A crystal among crystals that contain tellurium with the target minimum direct gap

I went looking among 15 crystals that contain tellurium for one with a minimum direct gap of 2.9 eV (tolerance 0.2 eV), running VASP 6.6.1 with HSE06 on one candidate after another. The atomic positions and cells were taken from a prior PBE relaxation. Here are the candidates with their mean atomic mass, which I had beforehand:

| candidate | mean atomic mass (u) |
|---|---|
| Ge2SnTe3 (Cm) | 107.80 |
| Li3VTe4O12 (P1) | 38.71 |
| Zn5Te3Se2 (R3m) | 86.76 |
| K2TiHgTe4 (I-42m) | 104.63 |
| Sb2Te2S (C2/m) | 106.16 |
| CdPbTeSe (R3m) | 131.55 |
| La2TeO6 (R-3) | 55.71 |
| K2Te (antifluorite) | 68.60 |
| NaMn2InTe4 (I-42m) | 94.76 |
| BaTiTe2H2 (Pmm2) | 73.74 |
| BeTe (zinc blende) | 68.31 |
| Mg3Te2Se (P3m1) | 67.85 |
| Zn2Cd2TeS3 (P3m1) | 72.42 |
| Cd3TeSeS (P3m1) | 95.98 |
| Cd3Te2Se (P3m1) | 111.90 |

For crystals that contain tellurium, previous results suggest that a higher mean atomic mass tends to mean a smaller minimum direct gap, and I picked candidates accordingly.

First up was BaTiTe2H2, at 0.7 eV. As the last result was too low, the search moved to a lower mean atomic mass and took Li3VTe4O12 (38.71 u), giving 3.0 eV. So this is the crystal I was looking for, and I stopped after two runs.